For Al5GaAs6 (Pmm2), the task is to find the share of As replaced by P at which the volume per atom comes to 22.2 Å³, give or take 0.1 Å³. The runs were done with PBE in VASP. Since the calculations can only be done at 0, 16.7, 50, 83.3 and 100 %, the question really comes down to which of these settings gets closest.

At 16.7 %, the starting point, the result is 23.1 Å³. Too high so far. To see which way the value moves, a second run was made at 0 %, with the result 23.6 Å³. Drawing a straight line through the last two results puts the target at roughly 47 %. The closest setting I could use is 50 %, and it gives 22.2 Å³. This is close enough to the target of 22.2 Å³, and the search ends after three runs.